**A crystal with the wanted Fermi velocity among crystals that contain gold**

The task is to find, among 10 crystals that contain gold, one with a Fermi velocity of 5.509 ×10⁵ m/s within 0.400 ×10⁵ m/s. The Fermi velocity is calculated with r2SCAN+D3(BJ) in GPAW 26.7.0, candidate by candidate. The mean nearest-neighbour distance of each candidate is known from earlier calculations:

| candidate | structure | mean nearest-neighbour distance (Å) |
|---|---|---|
| GaAuTeSe | R3m | 2.524 |
| InCu2Au | F-43m | 2.711 |
| Cd2AgAu | Heusler | 2.876 |
| LiAu | CsCl type | 2.663 |
| AuBr | rock salt | 2.863 |
| Li2AuAs | Heusler | 2.667 |
| AuCl | I4/mmm | 2.652 |
| Zn2AgAu | Heusler | 2.708 |
| AuF | I4/mmm | 2.409 |
| MgAu | CsCl type | 2.815 |

Among crystals that contain gold, a larger mean nearest-neighbour distance has mostly gone with a higher Fermi velocity in earlier results, and the choice follows this.

1. We start with Li2AuAs. Its Fermi velocity comes out as 8.988 ×10⁵ m/s.
2. Above target. The next candidate, AuCl, has a smaller mean nearest-neighbour distance of 2.652 Å and gives 5.639 ×10⁵ m/s.

With the target, 5.509 ×10⁵ m/s, met, this is the crystal sought. The search ends after two runs.